The aim of this part of the work was to locate the biaxial strain in the (0001) plane for which the density of B6PN5 (R3) equals 3.414 g/cm³ within a tolerance of 0.010 g/cm³. The calculations were carried out with PET-OMat-S in UPET. Since runs are possible only at -3.6, -2.4, -1.2 and 0 %, the answer is restricted to these values.

Starting at 0 %, we obtain 3.333 g/cm³. It is known that stretching a crystal usually lowers its density. As the current result was too low, this pointed to −2.4 % as the next setting, and the run there gave 3.487 g/cm³.

A straight line through the last two results reaches the target at about −1.3 %. The nearest available setting is −1.2 %, which gives 3.409 g/cm³. The result is thus within the tolerance, and the search concluded after three runs in total.